# Which thickness of a film with (110) faces gives CsCl (CsCl type) the wanted minimum direct gap

To find the thickness of a film with (110) faces that gives CsCl (CsCl type) a minimum direct gap of 5.661 eV within 0.006 eV, I ran HSE06@PBE calculations in GPAW. The crystal structures had been relaxed with PBEsol before these calculations. Settings other than 8.6, 11.5, 14.4 and 17.3 Å cannot be run.

The first setting is 8.6 Å. The result is 5.557 eV. With the first run at the limit of the range giving a value that was too low, every remaining setting lies on one side of it. Next in line was 11.5 Å, which gave 5.644 eV. Since the last step helped but not enough, the next setting is 14.4 Å, which gives 5.661 eV. That is within the tolerance of the target, so the search ends here.